Search for the biaxial strain in the (10-10) plane that gives Si5SnC6 (P3m1) the wanted minimum direct gap

For Si5SnC6 (P3m1), the biaxial strain in the (10-10) plane was sought at which the calculated minimum direct gap equals 2.496 eV within 0.006 eV. All runs used GFN1-xTB in tblite 0.8.0. Only the settings -3.6, -2.4, -1.2 and 0 % were accessible in the calculations.

Starting at 0 %, the calculation yields 2.531 eV. Here the opening run sat at a limit of the range and came out too high. The search therefore turns to the remaining side, where −2.4 % gives 2.458 eV. The linear estimate based on the last two runs is about −1.2 %. Running at the nearest available setting, −1.2 %, yields 2.497 eV. This lies within the tolerance, so the search ends here.